Which of 9 crystals that contain palladium has a maximum zone-centre phonon frequency without LO shift of 137.8 cm⁻¹, within 10.0 cm⁻¹? The maximum zone-centre phonon frequency without LO shift is calculated with PBEsol in VASP 6.6.1, one candidate at a time. The table below lists the mean atomic mass of each candidate, which is already known.

```
candidate          mean atomic mass (u)
PdTe2 (Pa-3)                      120.5
In2AuPd2 (P3m1)                   127.9
InAuPd2 (P-3m1)                   131.2
Co2PdPt (Pmmm)                    104.8
ZrPdSi (P-62m)                     75.2
AgPd2Bi (Heusler)                 132.4
InPd (CsCl type)                  110.6
PdPt2IrSi4 (Pm)                   100.1
LiPd2Ge (Heusler)                  73.1
```

For crystals that contain palladium, a higher mean atomic mass has mostly gone with a lower maximum zone-centre phonon frequency without LO shift in earlier results. The choice is guided by that.

The first candidate is PdTe2, and its maximum zone-centre phonon frequency without LO shift comes out as 165.3 cm⁻¹. Too high. Turning to a higher mean atomic mass, the next candidate is In2AuPd2 (127.9 u), which gives 208.8 cm⁻¹. Against expectation, In2AuPd2 lands further from the target. Clearly mean atomic mass alone does not decide, and the search continues. Since the result exceeds the target, AgPd2Bi follows, with a higher mean atomic mass of 132.4 u, and yields 144.8 cm⁻¹. The search ends here, after three runs: this crystal meets the target, 137.8 cm⁻¹.